Which of 13 crystals that contain ruthenium has a density of states near the Fermi level of 1.18 states/eV per atom, within 0.05 states/eV per atom? The density of states near the Fermi level is calculated for one candidate at a time, with WC in FLEUR. Before these calculations, all structures were relaxed with PBE.

Each candidate is listed here with its mean atomic mass, which needs no new calculation.

```
candidate   structure  mean atomic mass (u)
Al2NiCuRu        I4mm                 55.45
SrRuO3         I4/mcm                 47.34
Al2NiAgRu        I4mm                 64.32
CoRu             Cmmm                 80.00
NiRuSi4          R-3m                 45.35
LaRu3Sn2       P6/mmm                113.26
CoRu        CsCl type                 80.00
Ba2TaRuO6       Fm-3m                 65.27
NiPdRuSi6        I4mm                 48.30
TaCoRhRu         Pmmm                110.97
Ti2NbRu4Mo       Pmmm                 86.11
Al2NiPtRu        I4mm                 81.76
CaRuTeO2       P4/mmm                 60.15
```

Earlier results for crystals that contain ruthenium show that those with a higher mean atomic mass mostly have a higher density of states near the Fermi level. This guides the choice of candidates.

The search begins with NiRuSi4. Its density of states near the Fermi level is 0.35 states/eV per atom.

Since the value is too low, we turn to Ti2NbRu4Mo, with a higher mean atomic mass of 86.11 u. The result is 0.88 states/eV per atom.

A linear estimate from the last two results places the target near a mean atomic mass of 109.18 u. The closest remaining candidate is TaCoRhRu (110.97 u), which yields 0.95 states/eV per atom.

The result lies below the target. The next candidate therefore has a higher mean atomic mass: LaRu3Sn2, at 113.26 u, which gives 1.15 states/eV per atom.

This crystal meets the target within the tolerance, which ends the search after four runs.